Which of 10 crystals of space group R-3m has a maximum zone-centre phonon frequency without LO shift of 239.9 cm⁻¹, within 20.0 cm⁻¹? Candidates were calculated one after another with PET-OMAD-S in UPET.

Already known for all candidates, the mean atomic mass is shown below.

| candidate | mean atomic mass (u) |
|---|---|
| Pb8TeSeS6 | 128.5 |
| Sc2AlIn2N5 | 41.7 |
| ZrHf4N5 | 87.5 |
| MgCu3 | 53.7 |
| NaYSe2 | 67.5 |
| ZrTaW2N4 | 87.0 |
| Si3Ge | 39.2 |
| SiGe3S8 | 41.9 |
| Nb2WMo2 | 112.3 |
| RhMo | 99.4 |

Earlier results for crystals of space group R-3m show that those with a higher mean atomic mass mostly have a lower maximum zone-centre phonon frequency without LO shift, and this trend guided the choice of candidates. With ZrHf4N5 as the first candidate, the maximum zone-centre phonon frequency without LO shift is 567.6 cm⁻¹. With the value above the target, we turned to Pb8TeSeS6, whose mean atomic mass is higher at 128.5 u, giving 214.7 cm⁻¹. Being too low, the value calls for a lower mean atomic mass. For Nb2WMo2, with 112.3 u, the result is 237.4 cm⁻¹. With this result within the tolerance, the crystal meets the target of 239.9 cm⁻¹, and no further candidates were examined.